**Selection among nitrogen-doped crystals by substitution energy**

The target is a substitution energy of 5.3 eV, within 0.3 eV. The candidates are 10 nitrogen-doped crystals. One candidate at a time is calculated with r2SCAN in VASP. The following table shows the change in volume per atom for each candidate. The values come from earlier calculations.

| candidate | crystal structure | defect | change in volume (%) |
|---|---|---|---|
| GeC | rock salt | N-doped, cell of 32 atoms | -0.458 |
| Cs3TaO8 | I-42m | N-doped, cell of 24 atoms | 0.819 |
| ZnGaPS | R3m | N-doped, cell of 28 atoms | -3.524 |
| Na2MoO4 | spinel | N-doped, cell of 28 atoms | 0.981 |
| HfTiW2O8 | Cmmm | N-doped, cell of 24 atoms | 0.070 |
| CsO | Immm | N-doped, cell of 32 atoms | 0.768 |
| V2AlC | P6_3/mmc | N-doped, cell of 32 atoms | -0.329 |
| TiNbC2 | R-3m | N-doped, cell of 28 atoms | -0.368 |
| AlInCu2O4 | P2/m | N-doped, cell of 32 atoms | 0.401 |
| Al2O3 | R-3 | N-doped, cell of 40 atoms | 0.676 |

For nitrogen-doped crystals, the change in volume per atom and the substitution energy tend to rise together. A larger change in volume per atom usually means a higher substitution energy. The search uses this pattern. The first candidate is N-doped GeC. Its substitution energy comes out as -2.0 eV. This is below the target. The next candidate should have a larger change in volume per atom. The choice is N-doped Na2MoO4 (0.981 %), which gives 5.2 eV. This is the crystal sought. The search stops after two runs.